The question is at what biaxial strain in the (001) plane the volume per atom of NbPS4 (I-4) equals 26.166 Å³, give or take 0.040 Å³. Each run is an r2SCAN calculation in the unnamed plane-wave code. Calculations can be done at -2, -1, 0, +1 and +2 % and at no other setting.

A first run at +2 % comes out at 26.287 Å³.

We are too high at the moment. Since stretching a crystal usually gives it more volume, +1 % is the sensible next step. It comes out at 26.070 Å³. No available setting hits 26.166 Å³. It lies between the results of the neighbouring settings +1 % and +2 %, and both miss the tolerance. Closest is +1 % at 26.070 Å³. By linear interpolation, the target would be reached at about +1.4 %.